Our question: at what biaxial strain in the (001) plane does the density of SrCaCu2O4 (P4/mmm) reach 5.36 g/cm³, within 0.01 g/cm³? We answer it with PBEsol calculations in VASP. Runs are possible at -0.5, 0, +0.5 and +1 %, and at no other setting.

We start at 0 %. The result is 5.40 g/cm³. We are too high at the moment. Recall that stretching a crystal usually lowers its density. This points us to +0.5 %, which gives 5.36 g/cm³. This is within the tolerance, and the search ends. In total we made two runs.